# The mean nearest-neighbour distance of TiO2 (C2/m) as a function of biaxial strain in the (001) plane

To determine the biaxial strain in the (001) plane that gives TiO2 (C2/m) a mean nearest-neighbour distance of 1.8450 Å (within 0.0009 Å), I performed calculations with LDA in SIESTA 5.4.2. The available data are limited to the settings 0, +0.8, +1.6 and +2.4 %.

The first run, at 0 %, gives 1.8391 Å. It is known that stretching a crystal usually moves its atoms apart. With the current value too low, this points me towards +1.6 %, where the result is 1.8504 Å. Drawing a straight line through the two most recent points, I expect the target at about +0.84 %. The nearest setting I can use is +0.8 %, giving 1.8447 Å. This lies within the tolerance of the target, so I end the search here, after three runs.